Mean nearest-neighbour distance across crystals of space group P4/mmm: finding a match to the target

The search covers 10 crystals of space group P4/mmm, looking for a mean nearest-neighbour distance of 2.12 Å within 0.03 Å, and each candidate is calculated individually with PBEsol in SIESTA. Below are the candidates together with their mean atomic mass, which is known already.

| candidate | mean atomic mass (u) |
|---|---|
| NaAs | 48.96 |
| K2LiFeH6 | 14.70 |
| LiTi2AlO6 | 22.57 |
| Li2InPTe | 57.45 |
| Nb6PdPt | 107.37 |
| TaPb2BiO6 | 90.03 |
| KCu4Se3 | 66.27 |
| Y2PCl3 | 52.52 |
| Ca2ZrTaO6 | 44.83 |
| PdPt | 150.75 |

The choice of candidates is guided by earlier results for crystals of space group P4/mmm, in which a higher mean atomic mass has mostly gone together with a larger mean nearest-neighbour distance.

Starting with KCu4Se3, the calculation gives 2.56 Å. The result is too high, so a crystal whose mean atomic mass is lower comes next. That is K2LiFeH6 (14.70 u), which gives 1.92 Å. A linear estimate from the last two results points to a mean atomic mass of roughly 30.82 u. The nearest remaining crystal is LiTi2AlO6 (22.57 u), and its result is 2.02 Å. Being too low, this calls for a candidate with a mean atomic mass that is higher. Ca2ZrTaO6, at 44.83 u, gives 2.17 Å. Going by the results so far and the rule that guided the search, the crystal we want should have a mean atomic mass somewhere between 22.57 u and 44.83 u, but none of the candidates still untried falls in that range. The closest result came from Ca2ZrTaO6, at 2.17 Å, so this is where the search ends after four runs.